Question: at which biaxial strain in the (001) plane does GaW4S8 (F-43m) reach a density of 7.871 g/cm³, to within 0.009 g/cm³? The answer comes from PET-OMAD-S calculations run in UPET. We only have calculations at -0.75, 0, +0.75 and +1.5 %, so those are the settings to choose from.

At 0 %, the first result is 7.806 g/cm³.

The value so far is too low. Since stretching a crystal usually lowers its density, the next setting to try is −0.75 %, which gives 7.871 g/cm³. This lands within the tolerance around the target of 7.871 g/cm³, so no further runs are needed.